### Tuning the volume per atom of SiGe4Sn3 (Amm2) by strain along [001] under uniaxial stress

This search aimed to find the strain along [001] under uniaxial stress that brings the volume per atom of SiGe4Sn3 (Amm2) to 28.232 Å³, within 0.010 Å³. All runs used PBE in Quantum ESPRESSO. The possible settings were -0.8, 0, +0.8 and +1.6 %, and runs were restricted to these.

We started at 0 %, which gave 28.045 Å³. Because stretching a crystal usually gives it more volume and the last result was too low, the next setting followed directly: +1.6 %. Its run gave 28.228 Å³. It lay within the tolerance, and the search stopped there.